Our question is at what share of In replaced by Ga the band gap of InS (single layer) reaches 1.975 eV, allowing a tolerance of 0.040 eV. To answer it, we run calculations with PBE in GPAW. Only 0, 33.3, 50, 83.3 and 100 % are available as settings for the runs, and any answer must be chosen from among them.

A first run at 83.3 % gives us 2.190 eV.

This is too high, but from a single run we cannot yet tell which way to go, so we make a second run at 33.3 %. It gives 1.855 eV.

A straight line through the last two runs reaches the target at about 51 %. The nearest setting available is 50 %, and it gives 1.977 eV.

This is close enough to 1.975 eV to count as a match, so no further runs are needed. In total we made three runs.